Searching crystals that contain germanium for a target band gap

Question: which of 11 crystals that contain germanium reaches a band gap of 3.42 eV, within 0.08 eV? Candidates are taken one by one and calculated with LDA in CP2K 2026.2.

For each candidate, the mean nearest-neighbour distance is already available from earlier work. The table lists them.

```
candidate	mean nearest-neighbour distance (Å)
InGeTe3 (P-31m)	2.6126
GeS2 (P6_3/mmc)	2.4828
Si7Ge (Cm)	2.3325
SiGeSnN4 (I2_12_12_1)	1.7880
Si3Ge3N8 (C2)	1.7491
SiGe5Sn3C9 (P31m)	1.9555
SiGe4 (I-4m2)	2.3974
Cd2GeSnAs4 (I-4)	2.4931
CdGeP2 (I-42d)	2.3647
GeSn3 (C2/m)	2.7840
Sc2GeTeS3 (Imm2)	2.4493
```

Earlier results for crystals that contain germanium show that those with a larger mean nearest-neighbour distance mostly have a smaller band gap. This guides the choice of the next candidate.

1. The search begins with CdGeP2, whose band gap is 0.92 eV.
2. That is below the target, so the next candidate has a smaller mean nearest-neighbour distance: Si3Ge3N8, at 1.7491 Å. It gives 3.42 eV.

That matches the target 3.42 eV within the tolerance, and the search ends after two runs.